### The density of crystals that contain vanadium: finding a match to a target

The target is a density of 5.77 g/cm³, within 0.10 g/cm³, among 9 crystals that contain vanadium. Each candidate is calculated separately with MACE-MPA-0 in MACE 0.3.16. The mean atomic mass of each candidate is already known:

| candidate | structure | mean atomic mass (u) |
|---|---|---|
| V3MoO8 | C2/m | 31.4 |
| VCo2Sn | Heusler | 71.9 |
| ZrTi3VN5 | I4mm | 35.6 |
| Ta4VC5 | C2/m | 83.5 |
| V3Mn3Ga2N2 | P-4m2 | 48.5 |
| SrVNiAs2 | I-4m2 | 69.4 |
| VWC2 | P-4m2 | 64.7 |
| TaNbV2Si4 | Pmmm | 61.0 |
| Ti2Nb2VN5 | R3m | 40.3 |

Among crystals that contain vanadium, a higher mean atomic mass mostly goes with a higher density, according to earlier results. The search uses this. First comes V3Mn3Ga2N2, which gives 6.74 g/cm³. The value is too high, so Ti2Nb2VN5 is tried next for its lower mean atomic mass of 40.3 u. It gives 6.75 g/cm³. Moving to Ti2Nb2VN5 took the result away from the target, so the mean atomic mass is only a rough guide. The search goes on. We need a lower value and turn to V3MoO8, with a lower mean atomic mass of 31.4 u. It returns 4.82 g/cm³. By a straight line through the last two points, the target lies at a mean atomic mass near 35.8 u. The closest candidate left, ZrTi3VN5 at 35.6 u, yields 5.84 g/cm³. This crystal is the one looked for, found after four runs.